The task was to find the strain along [001] under uniaxial stress at which the mean nearest-neighbour distance of ScNiSb (half-Heusler) reached 2.603 Å, within 0.001 Å. This was answered with calculations using PBEsol in VASP 6.6.1. Runs were limited to -2.4, -1.2, 0, +1.2 and +2.4 %, and the answer was sought among these settings only.

The search began with a run at 0 % and a result of 2.614 Å.

The result was too high, and it is known that stretching a crystal usually moves its atoms apart. The search therefore moved to -2.4 %, which gave 2.603 Å. This was close enough to the target, and we stopped the search at that point.